**Finding the biaxial strain in the (001) plane that gives ZnCu2SiTe4 (I-42m) a chosen volume per atom**

The target is a volume per atom of 26.30 Å³ for ZnCu2SiTe4 (I-42m), within 0.03 Å³, and the variable to adjust is the biaxial strain in the (001) plane. Each run was a calculation with PBEsol in VASP 6.6.1. For this part of the report, the only settings that could be modelled were 0, +0.8, +1.6 and +2.4 %.

The first run, at +2.4 %, gives 26.52 Å³. It is known that stretching a crystal usually gives it more volume. As the result up to this point was too high, this pointed towards +1.6 %, which gave 26.37 Å³.

This is closer but still short of the target, so I moved further in the same direction to +0.8 %, which gives 26.21 Å³. The search found no setting within the tolerance. The results for +0.8 % and +1.6 %, which are neighbours, lie on either side of the target of 26.30 Å³. Of these, +1.6 % is closer, with 26.37 Å³. By linear interpolation, the target would be reached at about +1.25 %.